## The biaxial strain in the (0001) plane at which WSeS (P-6m2) attains a chosen band gap

Using GPAW with GLLB-SC, we looked for the biaxial strain in the (0001) plane at which WSeS (P-6m2) attains a band gap of 1.229 eV, accepting results within 0.030 eV. The crystal structures had been relaxed with r2SCAN+D3(BJ) before these calculations. Runs are available at -1, -0.5, 0, +0.5 and +1 % and at no other settings.

At 0 %, the starting point, the result is 1.094 eV. The value lies below the target. With only one point we cannot tell the direction, so we tried +0.5 % next and obtained 0.956 eV. The linear estimate based on the last two runs is about −0.49 %. Running at −0.5 %, the nearest setting on offer, gives 1.236 eV. That result lies within the tolerance, and no further runs were needed. The search took three runs in total.